Calculations with r2SCAN in the unnamed code were used to locate the pressure at which the lattice parameter c of ZrTi2VSi4 (Pmmm) came to 7.55 Å, within 0.01 Å. Only the settings 0, 3, 6 and 12 GPa were available for the calculations.

The search began at 0 GPa, which gave 7.59 Å.

The result was too high, so the next setting was taken on the side indicated by the relation that pressure usually shortens the lattice parameters. 6 GPa was then calculated, giving 7.55 Å.

With this value within the tolerance, the search ended.